This search looked for a crystal among 10 crystals of three elements with a band gap of 5.200 eV, within 0.200 eV. The band gap was computed one candidate at a time, with revPBE+D3(BJ) in Quantum ESPRESSO 7.5. All crystals had first been relaxed with PBEsol, and these structures were then used for the calculations.

Before the search began, the mean atomic mass of each candidate was known. It is given below.

```
candidate         mean atomic mass (u)
InCuO2 (P4mm)                       53
GaIn2As3 (Imm2)                     87
AlPO4 (P2_1)                        20
Cs4Sb3Br3 (Cm)                     114
Mg2SiO4 (spinel)                    20
Ba2HgO3 (C2/c)                      87
Ba2ZnO3 (C2/c)                      65
Ga5SbAs4 (I-4m2)                    77
Au3AsS3 (R3c)                      109
RbSbF6 (R-3)                        40
```

Since earlier results for crystals of three elements mostly paired a higher mean atomic mass with a smaller band gap, this was used to decide which candidate to try.

The search began with Ba2HgO3. Its band gap came out as 1.391 eV. This was too low, so a crystal with a lower mean atomic mass was chosen next: RbSbF6, whose mean atomic mass was 40 u. It gave 5.234 eV. The result was within the tolerance, so this crystal was the one looked for.